Objective: the thickness of a film with (11-20) faces at which GeSe (R3m) has a band gap of 0.589 eV, to within 0.010 eV. Method: LDA as implemented in SIESTA. Structural relaxation was performed with PBEsol before the property calculations. Calculations are available only at the following settings: 3.9, 9.8, 15.7 and 21.5 Å.

At 15.7 Å, the initial calculation yields 0.566 eV.

Too low. To determine the trend, a second run is made at 9.8 Å, yielding 0.590 eV. With this result inside the tolerance, the search concludes after two runs.